Finding the biaxial strain in the (001) plane that gives GeSn (zinc blende) a set volume per atom

We look for the biaxial strain in the (001) plane that brings the volume per atom of GeSn (zinc blende) to 28.33 Å³, to within 0.03 Å³, with MACE-MPA-0 calculations run in MACE. Calculations are limited to the settings -1.6, -0.8, 0, +0.8 and +1.6 %.

The first run, at 0 %, gives 28.48 Å³. The value so far is too high. Since stretching a crystal usually gives it more volume, the next setting is −1.6 %, which gives 28.15 Å³. A straight line through the last two results points to roughly −0.73 %. We take −0.8 %, the nearest setting available, and get 28.31 Å³. That meets the target 28.33 Å³ within the tolerance. Search complete after three runs.